Using VASP 6.6.1 with PBEsol, we search for the pressure at which GaSb (zinc blende) has a mean nearest-neighbour distance of 2.628 Å, to within 0.003 Å. Runs can be done at 0, 1, 2, 3 and 4 GPa, but not at any setting in between or beyond.

The first run, at 0 GPa, gives 2.647 Å.

So far the value is too high. Since pressure usually brings the atoms closer together, the next setting to try is 2 GPa, which gives 2.615 Å.

A linear estimate from the last two runs points to about 1.2 GPa. We use 1 GPa, the nearest setting we can run, and obtain 2.630 Å.

This result is close enough, so no further runs are needed.